The question here is at which strain along [11-20] under uniaxial stress the volume per atom of Li2NbCo3O8 (P6_3mc) reaches 9.69 Å³, within 0.01 Å³, and calculations with PET-OMat-S in UPET 0.3.1 are used to answer it. The calculations, however, can be carried out only at the settings -1.2, 0, +1.2 and +2.4 %, and the answer must therefore be sought among these values.

At 0 %, the starting point, the result is 9.64 Å³. It is known that stretching a crystal usually gives it more volume. With the current value too low, this fixes the side on which the search must continue, and the run with +1.2 % returned 9.69 Å³. That is close enough to 9.69 Å³, so no further run is needed.